Here the strain along [1-100] under uniaxial stress is varied until the calculated volume per atom of AlCuO2 (R-3m) lies within 0.010 Å³ of 9.908 Å³. All runs use PET-OMAD-S+D3(BJ) in UPET. No runs can be made between the listed settings, which are 0, +1, +2 and +3 %.

The initial run is made at +1 % and returns 9.774 Å³. The latest result is too low. The next setting is taken from the side indicated by the fact that stretching a crystal usually gives it more volume, so the search proceeds to +2 %, where the value is 9.838 Å³.

A linear estimate based on the last two runs gives about +3.1 %, and the run at the nearest available setting, +3 %, results in 9.904 Å³. The value is close enough to the target, and the workflow ends the search at this point.

Each run mentioned above appears in the table below, listed in the order of execution.

| strain (%) | volume per atom (Å³) |
|---|---|
| 1 | 9.774 |
| 2 | 9.838 |
| 3 | 9.904 |